### Adjusting share of Pb replaced by Ge to reach a given lattice parameter a in CdRh2Pb3 (Fmm2)

The share of Pb replaced by Ge that brings the lattice parameter a of CdRh2Pb3 (Fmm2) to 5.65 Å ± 0.02 Å is sought, using PBE in SIESTA 5.4.2. Permitted settings for the runs are 0, 33.3, 66.7 and 100 %. Intermediate values are not available.

Starting at 100 % gives 5.59 Å. The opening run at the end of the available range fell short of the target. With one side excluded, 66.7 % is tried next. It gives 5.68 Å. Look at 66.7 % and 100 %. No other setting lies between them. The target of 5.65 Å falls between their results. But both results miss the tolerance. So the search ends with 66.7 % as the closest, at 5.68 Å. Drawing a straight line between the two results gives about 78 %.